Our target is a density of 8.76 g/cm³ for HfTiNb2C2N2 (P3m1), within 0.01 g/cm³. We vary the strain along [11-20] under uniaxial stress and calculate each setting with r2SCAN in VASP. We restrict the search to -1, 0, +1 and +2 %, since the setup allows runs at these settings only.

At 0 %, the first calculation yields 8.81 g/cm³. The result so far is too high. Since stretching a crystal usually lowers its density, the search moves to +2 %, which gives 8.71 g/cm³. Drawing a straight line through the last two results, we expect the target at about +1.0 %. The closest setting we can use is +1 %, which gives 8.76 g/cm³. This is within the tolerance, so the search ends.